Here we look for a biaxial strain in the (0001) plane that brings the volume per atom of Co5Cu (P-6m2) to 10.55 Å³. The tolerance is 0.04 Å³. The runs use SevenNet-0 in SevenNet 0.13.0. Only a fixed set of settings can be run: -3, -1.5, 0, +1.5 and +3 %.

First run: at 0 %, we get 11.00 Å³. With the value too high, we look to what we know: stretching a crystal usually gives it more volume. This points to -3 %, which gives 10.56 Å³. Good, that is within the tolerance. No more runs are needed.